Number of layers as a means of setting the band gap of MoS2 (P6_3/mmc)

This study identifies, by calculation, the number of layers required for the band gap of MoS2 (P6_3/mmc) to equal 1.8 eV within 0.1 eV. All runs use rVV10 as implemented in VASP. All structures had been optimised with PBE+D3(BJ) before the present calculations. No settings other than 1, 2, 3 and 4 layers were included in the calculations.

At 4 layers, the first run returns 0.9 eV. With the extreme setting yielding an insufficient value in the first run, the remaining candidates all lie on a single side. The subsequent calculation at 2 layers returns 1.2 eV. Moving further in the same direction, to 1 layer, is required, as the last step did not go far enough. The result is 1.8 eV. This value meets the target within the tolerance, and no further calculations are required.

The runs are tabulated below in the order in which they were made.

```
layers  band gap (eV)
4                 0.9
2                 1.2
1                 1.8
```